Among 11 sheets that contain tin, one with an energy above the bulk of 0.51 J/m², within 0.01 J/m², was sought. Candidates were calculated one after another with PET-MAD-S 1.6+D3(BJ), using UPET. Values of layer spacing from earlier calculations were available for all candidates and are given below.

```
candidate,form,layer spacing (Å)
TiSn2S6,2 layers,5.8572
Pt2SnSe4S2,2 layers,5.6396
ZrSnSe3S,2 layers,6.1732
Sn3Se4S2,2 layers,6.1054
Ge2SnSe3S3,3 layers,6.0133
Mg2SnBr6,2 layers,6.3424
SnF4,2 layers,3.9136
Sn3SeS5,2 layers,5.9857
Hf2TiSnS8,2 layers,5.8425
SnSe2,3 layers,6.1795
Sn4SeS7,2 layers,5.9743
```

Among sheets that contain tin, a larger layer spacing had mostly gone with a lower energy above the bulk in earlier results. The choice was guided by this. Sn4SeS7 was calculated first. Its energy above the bulk was 0.31 J/m². Since the value fell short of the target, the next candidate was SnF4, with a smaller layer spacing of 3.9136 Å. Its result was 0.51 J/m². This was the crystal sought, and the search ended after two runs.